Question: which of 10 crystals that contain barium has a transverse speed of sound of 3.7 km/s, within 0.1 km/s? The transverse speed of sound is calculated with r2SCAN in VASP 6.6.1, one candidate at a time.

The mean nearest-neighbour distance of each candidate is known from earlier calculations. The table lists them.

```
candidate                  mean nearest-neighbour distance (Å)
BaIn3 (Cu3Au type)                                       3.532
Ba2YNbO6 (Fm-3m)                                         2.219
Ba2AlOsSe6 (Fm-3m)                                       2.712
Ba2ZrTiO6 (P4/mmm)                                       2.187
BaSrPb4 (P2_1/m)                                         3.205
BaAlGe (P-6m2)                                           2.880
BaGeO3 (cubic perovskite)                                2.123
BaSnO3 (cubic perovskite)                                2.239
BaAlSn (P-6m2)                                           3.034
Ba3GeO (Pm-3m)                                           2.907
```

For crystals that contain barium, earlier results indicate that the transverse speed of sound is mostly lower where the mean nearest-neighbour distance is larger. The search uses this to decide which candidate to try. The first candidate is BaSrPb4. Its transverse speed of sound is 1.4 km/s. That is too low. So the next candidate has a smaller mean nearest-neighbour distance: BaGeO3, with 2.123 Å. It gives 4.2 km/s. A straight line through the last two points meets the target near a mean nearest-neighbour distance of 2.316 Å. Among those left, BaSnO3 is nearest with 2.239 Å. Its result is 3.8 km/s. This crystal meets the target. Done.